The volume per atom of crystals that contain nickel and the search for a wanted value

This section searches 12 crystals that contain nickel for one with a volume per atom of 13.420 Å³, to within 0.200 Å³. Candidates are calculated one at a time with PBEsol in VASP. The table below lists the candidates together with their mean atomic mass, which is already known.

| candidate | mean atomic mass (u) |
|---|---|
| Ni2Cu3Ag (Amm2) | 69 |
| Hf3TiNi4Si4 (P-43m) | 78 |
| In3Ni2Cu (Cmmm) | 88 |
| NiCu3 (P-6m2) | 62 |
| Hf2MnNi (P4/mmm) | 118 |
| Ni2PtSn (Heusler) | 108 |
| ZrGaNi2 (Heusler) | 70 |
| ZrTa2NiSi4 (Pm) | 78 |
| Fe2Ni (Cmme) | 57 |
| Co2Ni (I4/mcm) | 59 |
| MnCoNi3Pt3 (Pmmm) | 109 |
| Al4NiPt2Ir (Pmm2) | 94 |

Among crystals that contain nickel, earlier results show that those with a higher mean atomic mass mostly also have a larger volume per atom. This trend guided the choice of candidates.

The first calculation is made for Hf2MnNi and gives 15.219 Å³.

This is too high, so a crystal with a lower mean atomic mass is tried next: Ni2PtSn, whose mean atomic mass is 108 u. It gives 13.701 Å³.

With the result too high, Al4NiPt2Ir is chosen next for its lower mean atomic mass of 94 u. It gives 13.514 Å³.

The result agrees with the target of 13.420 Å³ within the tolerance, and the search among the crystals ends here.